### Search for a prescribed surface energy among films that contain vanadium

Which of 16 films that contain vanadium has a surface energy of 2.351 J/m², within 0.100 J/m²? We calculate the surface energy one candidate at a time with r2SCAN in VASP 6.6.1. Previously calculated mean nearest-neighbour distances of the candidates are given below.

| candidate | crystal structure | film | mean nearest-neighbour distance (Å) |
|---|---|---|---|
| VMoN2(10-10) | P-3m1 | 9.6 Å | 2.033 |
| Ti2VN3(001) | I4/mmm | 18.8 Å | 2.046 |
| TaVRu2(110) | P4/mmm | 4.1 Å | 2.537 |
| NbVCO(11-20) | R3m | 4.6 Å | 2.002 |
| ZrVC2(11-20) | R-3m | 9.3 Å | 2.045 |
| VCoSi(110) | half-Heusler | 5.7 Å | 2.259 |
| BiVO4(110) | I4_1/amd | 5.2 Å | 1.797 |
| VO2(100) | P4_2/mnm | 6.8 Å | 1.832 |
| V2Zn2O7(110) | C2/m | 5.0 Å | 1.768 |
| V2SiC(11-20) | R-3m | 7.2 Å | 2.106 |
| VC(001) | rock salt | 22.6 Å | 2.037 |
| ZrVN2(10-10) | R-3m | 4.5 Å | 1.977 |
| V3B2(100) | P4/mbm | 5.7 Å | 2.022 |
| V2RuMo(110) | Heusler | 8.5 Å | 2.534 |
| NbVC(11-20) | P3m1 | 7.5 Å | 2.021 |
| NbVO4(100) | P-42_1m | 4.7 Å | 1.863 |

Earlier results show that films that contain vanadium with a larger mean nearest-neighbour distance mostly have a higher surface energy. The selection follows this trend.

TaVRu2(110) is tried first, with a surface energy of 2.751 J/m². The value is too high. VCoSi(110), with a smaller mean nearest-neighbour distance (2.259 Å), gives 2.948 J/m². Contrary to the rule of thumb, VCoSi(110) moved the result away from the target. The mean nearest-neighbour distance alone does not decide, and the search goes on. Since the value lies above the target, we turn to V2SiC(11-20), whose mean nearest-neighbour distance is smaller at 2.106 Å. It gives 2.397 J/m². This crystal fulfils the requirement, and the search is complete after three runs.